This section determines, by calculation with LDA in VASP, the volume per atom that gives Ru (Pm-3m) a pressure of 1.3 GPa to within 2.0 GPa. At settings other than 14.365, 14.965, 15.562, 16.161 and 16.759 Å³, no runs could be done.

The calculation at 15.562 Å³ serves as a starting point and gives -8.5 GPa. It is known that a smaller volume means a higher pressure. With the current value too low, the search therefore moves to 14.965 Å³, where the result is 0.9 GPa. The result therefore agrees with the target of 1.3 GPa within the tolerance, and no further run is needed.